Goal: find the biaxial strain in the (0001) plane at which Sc3Ga2InN6 (P3m1) has a band gap of 0.669 eV, within 0.020 eV. We use PBEsol calculations in the unnamed code. The data set covers -3.6, -2.4, -1.2 and 0 % and no other settings.

We start at 0 %. This gives 1.028 eV. The first result, from an end setting, was too high. Settings on one side are all that is left. We try -2.4 % next. The result is 0.839 eV. A linear estimate from the last two runs gives about -4.6 %. We run at the nearest setting, -3.6 %, and get 0.682 eV. The result is within the tolerance, so no further run is needed.